The task is to find, among 11 crystals that contain zinc, a crystal with a band gap of 3.44 eV, within 0.10 eV. The band gap is computed for one candidate after another, using HSEsol in VASP 6.6.1. All crystal structures had been optimized with PBEsol before the calculations.

The table below gives the known mean atomic mass of every candidate.

```json
[
  {"candidate": "MgZnCd2O4 (P3m1)", "mean atomic mass (u)": 47},
  {"candidate": "ZnPdP4 (Pc)", "mean atomic mass (u)": 49},
  {"candidate": "MgZnO2 (P3m1)", "mean atomic mass (u)": 30},
  {"candidate": "Sc3Zn2GaO8 (R-3m)", "mean atomic mass (u)": 33},
  {"candidate": "KZnF3 (cubic perovskite)", "mean atomic mass (u)": 32},
  {"candidate": "ZnS (zinc blende)", "mean atomic mass (u)": 49},
  {"candidate": "ZnHgS2 (R3m)", "mean atomic mass (u)": 83},
  {"candidate": "ZnCd3SeS3 (R3m)", "mean atomic mass (u)": 72},
  {"candidate": "ZnGeBi2O6 (R3)", "mean atomic mass (u)": 65},
  {"candidate": "ZnCd3Te4 (Cm)", "mean atomic mass (u)": 114},
  {"candidate": "Zn6Se5S (P3m1)", "mean atomic mass (u)": 68}
]
```

For crystals that contain zinc, earlier results link the mean atomic mass to the band gap. A higher mean atomic mass mostly comes with a smaller band gap. The search follows this trend.

Step 1: calculate ZnPdP4. The result is 1.05 eV. We are below the target. We therefore move to a lower mean atomic mass. The candidate MgZnO2 has 30 u and gives 3.40 eV. That is close enough to 3.44 eV. This crystal is our answer.